# Crystals that contain phosphorus screened by effective hole mass

This search looked among 10 crystals that contain phosphorus for one with an effective hole mass of 0.22 mₑ, within 0.01 mₑ. Candidates were calculated one after another using LDA in CP2K 2026.2.

The table below lists the band gap of the candidates, taken from earlier calculations.

| candidate | band gap (eV) |
|---|---|
| Al2GaIn3P6 (P3m1) | 0.752 |
| Al4AsP3 (P-43m) | 1.223 |
| Y2VPO8 (I-4m2) | 3.017 |
| Al4GaAsP4 (R3m) | 1.301 |
| Ca2PI (R-3m) | 1.425 |
| Al3As2P (I-4m2) | 1.429 |
| Al2TlP3 (I-4m2) | 1.122 |
| Al5As2P3 (I-4m2) | 1.389 |
| Al8As3P5 (Pm) | 1.636 |
| Al2Ga4As3P3 (Cm) | 1.067 |

Earlier results for crystals that contain phosphorus showed that those with a larger band gap mostly had a larger effective hole mass. This guided the choice of candidates.

1. The search began with Ca2PI, whose effective hole mass came out as 0.60 mₑ.
2. Since the value was too high, Al4AsP3 was calculated next, as its band gap of 1.223 eV was smaller. The result was 0.31 mₑ.
3. The straight line through the two latest results met the target at a band gap of about 1.160 eV, and Al2TlP3, at 1.122 eV, was the nearest candidate left. It gave 0.22 mₑ.

The search ended here, since this crystal was the one being looked for.